### A crystal of specified density of states near the Fermi level from crystals that contain gallium

Which of 8 crystals that contain gallium has a density of states near the Fermi level of 0.28 states/eV per atom, within 0.01 states/eV per atom? The density of states near the Fermi level is calculated with r2SCAN in the unnamed plane-wave code, one candidate at a time. Before these calculations, each structure was relaxed with rVV10.

The mean atomic mass of each candidate is already known:

```
candidate,structure,mean atomic mass (u)
AlGaSbN,P3m1,58.1
Ga3InSbN3,P3m1,61.0
Ga2Ge2Te5,P-3m1,102.5
GaGe2SbTe5,P3m1,108.3
GaAlAs2,P-3m1,61.6
ScGaGe2Te5,P3m1,99.8
GaB2SbN2,Cm,40.2
GaB3Sb2N2,Pmm2,46.7
```

In earlier results for crystals that contain gallium, the density of states near the Fermi level is mostly higher where the mean atomic mass is higher. Candidates are chosen accordingly.

The search starts with ScGaGe2Te5, whose density of states near the Fermi level comes out as 0.38 states/eV per atom.

This is too high, so a crystal with a lower mean atomic mass comes next: GaAlAs2, with 61.6 u. It gives 0.41 states/eV per atom.

The result for GaAlAs2 moved away from the target, against the rule of thumb, so mean atomic mass is not all that counts. The search goes on. To bring the value down, GaB3Sb2N2 with a lower mean atomic mass (46.7 u) is calculated next: 0.10 states/eV per atom.

A straight line through the last two results puts the target at a mean atomic mass of about 55.4 u. Of those left, AlGaSbN comes nearest (58.1 u) and gives 0.27 states/eV per atom.

With the result inside the tolerance of the target, this crystal is the one sought. The search took four runs.